Which of 11 crystals of four elements has a longitudinal speed of sound of 7.71 km/s, within 0.20 km/s? We calculate the longitudinal speed of sound one candidate at a time with SevenNet-0+D3(BJ) in SevenNet.

Previously calculated mean nearest-neighbour distances of the candidates are given below.

| candidate | mean nearest-neighbour distance (Å) |
|---|---|
| TaPbSbO6 (F-43m) | 2.0754 |
| Mg4SiSnO8 (F-43m) | 1.8774 |
| Al4GaSb2P3 (R3m) | 2.4225 |
| YSc4GaN6 (Cm) | 2.1827 |
| Ba2TiPbO6 (P4/mmm) | 2.1976 |
| YScTa2O8 (P2) | 1.9756 |
| Sc2ZnSe2S2 (Cmm2) | 2.4167 |
| RbKNiO2 (Cmcm) | 2.1424 |
| YAgSO (Pmm2) | 2.3095 |
| HfTi2SiO8 (Immm) | 1.8747 |
| Al2GaB3N6 (Cm) | 1.6613 |

Guided by earlier results, in which crystals of four elements with a larger mean nearest-neighbour distance mostly show a lower longitudinal speed of sound, the search proceeds accordingly.

For Ba2TiPbO6, the first candidate, the longitudinal speed of sound is 5.72 km/s. To raise the result, the next candidate has a smaller mean nearest-neighbour distance: YScTa2O8 at 1.9756 Å, yielding 5.38 km/s. The result of YScTa2O8 moved away from the target, against the rule of thumb, so the mean nearest-neighbour distance is not all that counts. The search continues. Since the value lies below the target, we turn to HfTi2SiO8, whose mean nearest-neighbour distance is smaller at 1.8747 Å. It gives 7.81 km/s. This crystal meets the target of 7.71 km/s, ending the search after three runs.